The question here is at which biaxial strain in the (001) plane the volume per atom of NiPd2PtGe4 (Pm) reaches 15.821 Å³, within 0.010 Å³. I answered it with PBE calculations in VASP. Results can be computed for -2.25, -1.5, -0.75 and 0 %, but not for any other setting.

I started at 0 %. This gives 16.002 Å³. So far the result is too high. Since stretching a crystal usually gives it more volume, the next setting should be −0.75 %. The run with −0.75 % gives 15.909 Å³. Following a straight line through the last two points, the target lies near −1.46 %. The next run is therefore at −1.5 %. It gives 15.816 Å³. This result is within the tolerance of the target. The search ends here.